This entry determines the strain along [1-100] under uniaxial stress at which the transverse strain of Zn2CdTe3 (P3m1) reaches 0.35 %, within 0.06 %, using PET-MAD-S 1.6 calculations in UPET. The data cover the settings -2, -1, +1 and +2 % and no others.

The first run, at +2 %, gives -0.54 %. It is known that a crystal that is stretched in one direction usually shrinks across it. With the current value too low, the next run uses -1 % and yields 0.32 %. With that, the result lies within the tolerance, and the search stops after two runs.